## Finding a target Fermi velocity among crystals of the CdI2 type

Among 15 crystals of the CdI2 type, we look for one whose Fermi velocity equals 13.2 ×10⁵ m/s, within 0.4 ×10⁵ m/s, calculating one candidate after another with PBE in GPAW. For each candidate, earlier calculations supply the mean nearest-neighbour distance, shown in the table that follows.

| candidate | mean nearest-neighbour distance (Å) |
|---|---|
| Co2Pd | 2.50 |
| LiAg2 | 2.79 |
| FeCo2 | 2.49 |
| Pd2Rh | 2.74 |
| RhTe2 | 2.67 |
| Ir2Ru | 2.70 |
| Rh2Ir | 2.72 |
| Sc2C | 2.28 |
| LiAu2 | 2.71 |
| LiCu2 | 2.60 |
| Mg2Co | 2.66 |
| Al2Sn | 2.91 |
| CoGe2 | 2.42 |
| Ni2Pt | 2.52 |
| Nb2N | 2.17 |

For crystals of the CdI2 type, earlier results indicate that the mean nearest-neighbour distance and the Fermi velocity mostly rise together. The search therefore picks candidates by their mean nearest-neighbour distance. A calculation on LiAu2 opens the search and returns 11.7 ×10⁵ m/s. The result lies below the target. We move to a larger mean nearest-neighbour distance and take LiAg2 (2.79 Å), which yields 10.9 ×10⁵ m/s. With LiAg2, the result moves the wrong way despite the rule of thumb. Other factors besides the mean nearest-neighbour distance matter, and the search goes on. Since the value is too low, the next choice is Al2Sn, with a larger mean nearest-neighbour distance of 2.91 Å. The calculation returns 13.5 ×10⁵ m/s. The search therefore ends with this crystal as the one sought.